This section searches 10 crystals that contain sulfur for a formation energy of -1.15 eV/atom, within 0.04 eV/atom. Calculations are done individually with VASP, using PBEsol. For all candidates the mean atomic mass is available in advance:

```
candidate      structure  mean atomic mass (u)
GaCuTeS             Amm2                  73.2
AlHS2               Pnma                  23.0
Mg5TeS4             I4/m                  37.7
MgCu3HgS5            R3m                  57.6
MnZnS2               R3m                  46.1
LiLu4GaS8          F-43m                  73.8
Sn5Te2Se2S            Cm                 103.9
Sn7PbTe4Se2S2         P1                 110.7
Hg4Pb4SeS7            Cm                 120.9
Ga2SeS            Pmn2_1                  62.6
```

In earlier results for crystals that contain sulfur, mean atomic mass and formation energy mostly increase together. Candidates are chosen accordingly.

The first candidate is Sn7PbTe4Se2S2. Its formation energy comes out as -0.37 eV/atom. Since the value is above the target, MgCu3HgS5 is chosen next for its lower mean atomic mass of 57.6 u. It yields -0.38 eV/atom. Too high. Moving to a lower mean atomic mass, the next run is Mg5TeS4 (mean atomic mass 37.7 u), with a result of -1.30 eV/atom. The linear estimate is a mean atomic mass of about 40.9 u. Among the candidates not yet calculated, MnZnS2 is closest with 46.1 u. It gives -0.60 eV/atom. The search ends without a match. Based on the results so far and the selection rule, the wanted crystal should have a mean atomic mass between 37.7 u and 46.1 u, but none of the remaining candidates falls in that range. The closest result was that of Mg5TeS4, at -1.30 eV/atom.